**Which strain along [001] under uniaxial stress gives P3N5 (Imm2) the wanted density**

The density of P3N5 (Imm2) should come to 3.65 g/cm³, within 0.01 g/cm³. The question is which strain along [001] under uniaxial stress achieves this, and optB88-vdW calculations in CP2K 2026.2 settle it. The calculations could be run only at -3.6, -2.4, -1.2 and 0 %.

The search begins at 0 %, which gives 3.59 g/cm³. The value stands too low at this point. Because stretching a crystal usually lowers its density, the right move is clear. The search goes to -1.2 %. There it finds 3.62 g/cm³.

By a linear estimate, the target lies near -2.4 %. The next run uses the closest setting, -2.4 %. It returns 3.65 g/cm³. It lies within the tolerance of the target. No further run is needed.